Finding the biaxial strain in the (100) plane that gives Ga2In3As5 (C2) a chosen volume per atom

The aim is to find the biaxial strain in the (100) plane at which Ga2In3As5 (C2) has a volume per atom of 25.803 Å³, within 0.070 Å³. The runs were made with PBEsol in GPAW 26.7.0. For this question the available settings are -1.2, 0, +1.2 and +2.4 %. No other values can be computed.

The search starts at +1.2 %, with a result of 26.243 Å³. It is known that stretching a crystal usually gives it more volume. As the value obtained so far is too high, the search moves to 0 %, and the result there is 25.930 Å³. That step was in the right direction but too small, and the next run is at -1.2 %. It yields 25.600 Å³. The target of 25.803 Å³ falls between the results for -1.2 % and 0 %, which are adjacent settings, and neither result is close enough. Of the two, 0 % comes nearest with 25.930 Å³. Interpolating linearly, the target would be met at roughly -0.5 %.